At which thickness of a film with (0001) faces does the mean nearest-neighbour distance of VSi2 (P6_422) come to 2.5194 Å, within a tolerance of 0.0010 Å? To answer this, a series of SevenNet-l3i5 calculations was run in SevenNet. Calculations are available only at 4.2, 6.4, 8.5 and 10.6 Å, so the answer can be given only in terms of these settings.

The first run, at 4.2 Å, gives 2.5473 Å. The opening run used a setting at the limit of the range, and its value turned out to be too high. This left only one side of the range open, so the search moved on to 8.5 Å, where the value was 2.5230 Å. The change went the right way without going far enough, so a run further along, at 10.6 Å, follows. It gives 2.5192 Å. No further calculation is required, as this result already lies within the tolerance.